Tuning the band gap of LiScF4 (R-3m) by pressure

At which pressure does the band gap of LiScF4 (R-3m) reach 5.79 eV, within 0.01 eV? This is answered here by calculations with PBE in VASP. For reference, the available settings are 0, 2.5, 5 and 7.5 GPa, and no others.

Starting at 5 GPa, the calculation gives 5.82 eV.

With the value too high and only one point so far, we add a run at 7.5 GPa, which gives 5.79 eV.

That is close enough to the target of 5.79 eV, and the search stops here.